For ZrTi3Si4 (Pm), the biaxial strain in the (001) plane is varied until the strain normal to the plane reaches −0.45 %, within 0.09 %. Each value comes from LDA in GPAW. Runs are only possible at the settings -1, -0.5, +0.5 and +1 %.

Starting at −1 %, the result is 0.92 %. A crystal that is stretched in a plane usually gets thinner across it. With the value so far too high, the search continues at −0.5 %, which yields 0.45 %. A straight line through the last two runs reaches the target at about +0.46 %. The nearest available setting is +0.5 %, which gives −0.43 %. The result lies within the tolerance, and the search ends after three runs.